The search covers 13 lanthanum-doped crystals that contain oxygen. The target is a change in volume per atom of 6.883 % with a tolerance of 0.200 %, and each candidate is calculated singly with PBE in VASP 6.6.1. For each candidate, earlier calculations provide the distance to the site's neighbours. They are summarised below.

```
candidate	crystal structure	defect	mean distance to neighbours (Å)
Hf2NbRuO8	Cmm2	La-doped, cell of 24 atoms	2.351
BaSrNb2O6	Fm-3m	La-doped, cell of 40 atoms	2.860
ScTaO4	C2/c	La-doped, cell of 24 atoms	2.443
SrTiO3	P4/mmm	La-doped, +1% biaxial strain in the (001) plane, cell of 30 atoms	2.756
Sr3Ti2NbO9	P4/mmm	La-doped, cell of 30 atoms	2.781
Y3ScO6	R3	La-doped, cell of 30 atoms	2.451
Mg2Zr3O8	P6_3mc	La-doped, cell of 26 atoms	2.384
CeO2	fluorite	La-doped, cell of 24 atoms	2.468
LuY3O6	R3	La-doped, cell of 30 atoms	2.446
ZrO2	P4_2/nmc	La-doped, cell of 24 atoms	2.403
Sr2ZrHfO6	I4/m	La-doped, cell of 40 atoms	2.661
Zr2TiSiO8	I-4m2	La-doped, cell of 36 atoms	2.416
MgZn2O3	Cmc2_1	La-doped, cell of 24 atoms	2.270
```

In lanthanum-doped crystals that contain oxygen, the change in volume per atom and the distance to the site's neighbours have mostly varied in opposite directions in earlier results. The search relies on this tendency when choosing candidates.

La-doped LuY3O6 is calculated first. The result is 1.383 %.

This result is too low. A crystal with a smaller distance to the site's neighbours is taken next. This is La-doped MgZn2O3, with a distance to the site's neighbours of 2.270 Å, and it gives 6.766 %.

This is the crystal that was looked for. No further candidate needs to be examined.